For a set of 11 crystals of three elements, the task is to find one with a maximum zone-centre phonon frequency without LO shift of 372 cm⁻¹, within 30 cm⁻¹. Candidates are calculated one by one with LDA in CP2K 2026.2. Earlier calculations provide the bulk modulus of each candidate, as listed below.

```
candidate	structure	bulk modulus (GPa)
Al4GaP5	Imm2	89.0
AlInO3	R3c	185.6
GeSnO4	Cmmm	217.8
Al2SbAs	P3m1	63.5
TlAgSe2	I-42d	55.1
B4PN3	P-6m2	110.1
RbCdBr3	cubic perovskite	33.0
B2PN	P3m1	228.9
GeSn2C	Pmm2	79.4
Y2InN3	P-3m1	182.7
ZnHgS2	P3m1	72.4
```

For crystals of three elements, earlier results show that a higher bulk modulus mostly goes with a higher maximum zone-centre phonon frequency without LO shift, and the choice of candidates followed this trend.

1. For the first candidate, RbCdBr3, the result is 176 cm⁻¹.
2. The result is below the target, so we choose a crystal with a higher bulk modulus, namely Al2SbAs (63.5 GPa). It gives 362 cm⁻¹.

This crystal meets the target within the tolerance, which ended the search after two runs.